**Maximum zone-centre phonon frequency without LO shift as a selection criterion for crystals of space group R3m**

From a set of 11 crystals of space group R3m, a crystal with a maximum zone-centre phonon frequency without LO shift of 685.05 cm⁻¹, allowing a deviation of 20.00 cm⁻¹, is to be found. Each candidate is calculated individually in the unnamed plane-wave code at the r2SCAN level.

For each candidate, the mean nearest-neighbour distance obtained in earlier calculations is shown below.

| candidate | mean nearest-neighbour distance (Å) |
|---|---|
| Cu3TeS3Cl | 2.314 |
| NbSiC2 | 1.960 |
| Ga5As3P2 | 2.400 |
| Hg5Te2S3 | 2.615 |
| B7Sb2As2P3 | 2.036 |
| AlGa3InAs5 | 2.468 |
| GaAlN2 | 1.902 |
| TiVMoC2 | 2.086 |
| MgAlInO4 | 1.939 |
| GaIn6As7 | 2.602 |
| Al2In3N5 | 1.989 |

The choice of candidates is guided by earlier results for crystals of space group R3m, in which a larger mean nearest-neighbour distance mostly goes with a lower maximum zone-centre phonon frequency without LO shift.

As the first candidate, AlGa3InAs5 is calculated, and its maximum zone-centre phonon frequency without LO shift comes out as 371.65 cm⁻¹.

The last result falls short of the target. A candidate with a smaller mean nearest-neighbour distance is therefore calculated: TiVMoC2 (2.086 Å), which yields 683.13 cm⁻¹.

With this result inside the tolerance, the crystal is identified as the one sought, after two runs.